### Finding the pressure that sets the mean nearest-neighbour distance of Al3SbAsP (P3m1)

Which pressure brings the mean nearest-neighbour distance of Al3SbAsP (P3m1) to 2.4105 Å within 0.0040 Å? Runs with PBE in VASP answer this. We can only run the calculations at 0, 2, 4, 6 and 8 GPa.

The first run, at 0 GPa, gives 2.4691 Å. So far the result is too high. We know that pressure usually brings the atoms closer together. This points to 4 GPa, which gives 2.4266 Å. A linear estimate from the last two runs points to about 5.5 GPa. We run the nearest setting, 6 GPa, and get 2.4086 Å. The result meets the tolerance. We stop here.